Out of 9 crystals that contain gallium, I wanted one whose elastic constant C12 came to 40.4 GPa within 4.0 GPa. I ran SevenNet-0 calculations in SevenNet, one candidate after another.

Values of mean nearest-neighbour distance for all candidates were available from earlier calculations, as follows:

```
candidate     structure  mean nearest-neighbour distance (Å)
AlGaCu2O4         P-3m1                                1.899
GaP         zinc blende                                2.385
TiGaInAs3          P3m1                                2.504
AlGa2InSb4          R3m                                2.716
Al2GaN3            P3m1                                1.915
GaInBi2          P4/mmm                                3.272
YGa3N4            Pm-3m                                2.252
LaGa2BiO6         P-3m1                                2.040
Al2GaInO6           R32                                1.947
```

Earlier results for crystals that contain gallium showed that those with a larger mean nearest-neighbour distance mostly had a lower elastic constant C12, so I used that to guide the choice.

1. I started with LaGa2BiO6, which gave 122.7 GPa.
2. That was too high, so I took a crystal with a larger mean nearest-neighbour distance next: TiGaInAs3, with a mean nearest-neighbour distance of 2.504 Å. It gave 37.5 GPa.

With this crystal inside the tolerance, the search was complete after two runs.